Question: what biaxial strain in the (0001) plane gives Mo2Se3S (P-3m1) a volume per atom of 19.149 Å³, within 0.050 Å³? Runs at several settings with PET-OMat-S+D3(BJ) in UPET answer it. The available settings are -1.6, -0.8, 0, +0.8 and +1.6 %. Runs at other values are not possible.

At +1.6 % the result is 19.627 Å³. The value so far is too high. Since stretching a crystal usually gives it more volume, the next setting should lie on the side that corrects this, so the next run uses +0.8 %. It gives 19.399 Å³.

A linear estimate through the two latest runs points to about -0.08 %. Taking the nearest setting, 0 %, we obtain 19.171 Å³. With this, the target 19.149 Å³ is met within the tolerance. The search is complete.